At which isotropic strain does GaN (CsCl type) attain a volume per atom of 9.1 Å³, within 0.1 Å³? PBEsol calculations in the unnamed plane-wave code address this. We considered exclusively the values -2.83, -1.33, 0 and +0.56 %.

A first calculation at -1.33 % returns 9.5 Å³.

The value so far is too high. Since a stretched lattice has more volume per atom, the next run uses -2.83 % and gives 9.1 Å³. This lies within the tolerance of the target, so the search ends after two runs.